**Solution: the pressure needed for a given density of IrSn2 (fluorite)**

The task is to find the pressure at which IrSn2 (fluorite) has a density of 11.51 g/cm³, to within 0.02 g/cm³. The density is calculated with SCAN in VASP. Calculations can only be carried out at the following settings: 0, 1, 2 and 4 GPa.

At 0 GPa, the first calculation gives 11.43 g/cm³. The value so far is too low. Since pressure raises the density, the next setting to try is 2 GPa, which gives 11.58 g/cm³.

From a straight line through the two latest points, the target should be near 1.1 GPa. At 1 GPa, the nearest possible setting, we get 11.51 g/cm³. No more runs are needed, since this result is within the tolerance of the target.

The runs described so far are summarised in the following table, in the order they were made.

| pressure (GPa) | density (g/cm³) |
|---|---|
| 0 | 11.43 |
| 2 | 11.58 |
| 1 | 11.51 |